### Finding the biaxial strain in the (0001) plane that gives TaW4CN4 (P-6m2) a chosen density

Task: find the biaxial strain in the (0001) plane that brings the density of TaW4CN4 (P-6m2) to 15.190 g/cm³. The result may deviate by 0.030 g/cm³. We compute with PBE in GPAW. We can run the calculation at 0, +1, +2 and +3 %, and at no other setting.

First run: at +1 %, the value is 15.402 g/cm³. The value so far is too high. We know that stretching a crystal usually lowers its density. The next setting is therefore +2 %. It gives 15.193 g/cm³. This matches the target of 15.190 g/cm³ within the tolerance. The search ends after two runs.